Calculations with SevenNet-l3i5 in SevenNet 0.13.0 search 10 crystals of space group P-6m2 that contain copper for a volume per atom of 12.00 Å³, within 0.30 Å³. One candidate is calculated at a time. The table below gives the known mean atomic mass of every candidate.

```
candidate,mean atomic mass (u)
Cu6PtRh,84.9
CuBC,28.8
Al2TlCuO4,48.2
AlCu6Bi,77.2
Al3Cu5,49.8
MgCuO2,30.0
NiCu2Se3,70.4
Ni5CuRu,65.4
AlCu7,59.0
Sr2NiCuSb2,90.2
```

Earlier results for crystals of space group P-6m2 that contain copper show that those with a higher mean atomic mass mostly have a larger volume per atom. This trend guided the choice of candidates. First, NiCu2Se3 is tried. It gives a volume per atom of 19.63 Å³. This is too high. A crystal with a lower mean atomic mass is next. This is MgCuO2, with a mean atomic mass of 30.0 u. It gives 11.22 Å³. The result is too low. The next crystal, Al2TlCuO4, has a higher mean atomic mass of 48.2 u. It yields 11.81 Å³. This crystal is the one sought. The search needed three runs in total.